The task is to find, among 13 crystals of space group Cm, one with a maximum zone-centre phonon frequency without LO shift of 663.7 cm⁻¹ within 20.0 cm⁻¹. Candidates are calculated one by one with PET-OMat-S in UPET 0.3.1. The table lists the known mean atomic mass of every candidate.

| candidate | mean atomic mass (u) |
|---|---|
| Al2Sb6PN7 | 57 |
| Ge2SnTe2Se | 100 |
| BiSb3Te4Se2 | 124 |
| ZrCr4Mo3N8 | 44 |
| GaIn7Sb7As | 113 |
| PtGeSb2TeSe4 | 106 |
| Sc4Al3N7 | 26 |
| Ti2Pt2SeS7 | 66 |
| Si7Ge4Sn | 50 |
| AlGaIn2Sb3As | 96 |
| Al4Cu4PdSn | 59 |
| Ti2Nb3MoN6 | 46 |
| MnCdS2 | 58 |

For crystals of space group Cm, earlier results link a higher mean atomic mass to a lower maximum zone-centre phonon frequency without LO shift in most cases. The choice of the next candidate follows this trend. The first candidate is MnCdS2, with a maximum zone-centre phonon frequency without LO shift of 289.4 cm⁻¹. Since the value lies below the target, Sc4Al3N7 is chosen next for its lower mean atomic mass of 26 u. It yields 692.6 cm⁻¹. The result is too high. A crystal with a higher mean atomic mass follows, ZrCr4Mo3N8 at 44 u, and gives 658.8 cm⁻¹. At 658.8 cm⁻¹, ZrCr4Mo3N8 reaches the target of 663.7 cm⁻¹, after three runs.